# Finding the biaxial strain in the (0001) plane that gives ZnBeS2 (R3m) a chosen effective hole mass

At which biaxial strain in the (0001) plane does the effective hole mass of ZnBeS2 (R3m) reach 0.483 mₑ, within 0.007 mₑ? We answer this with LDA calculations in FLEUR. A relaxation with PBEsol precedes these calculations and fixes the crystal structures. We can run the calculation only at 0, +1, +2 and +3 %.

We start the search at 0 %, which gives 0.459 mₑ. With the first run at the outermost setting and its value too low, all remaining settings lie on a single side. The calculation therefore continues with +2 %, which yields 0.485 mₑ. With this value inside the tolerance, the search stops. It takes two runs in all. To reach exactly 0.483 mₑ, interpolation between the runs suggests about +1.85 %.